This entry records a search for the biaxial strain in the (010) plane that brings the volume per atom of Zr4CuAg (C2/m) to 20.81 Å³, with a tolerance of 0.02 Å³. Each run uses MACE-MPA-0 in MACE 0.3.16. The settings open to calculation are limited to 0, +0.75, +1.5 and +2.25 %.

The first run, at 0 %, gives 20.50 Å³.

At this stage the result is too low. It is known that stretching a crystal usually gives it more volume, so the search moved to +1.5 %, which gave 20.81 Å³. With 20.81 Å³ at +1.5 %, the target of 20.81 Å³ is reached. In total, two runs were made.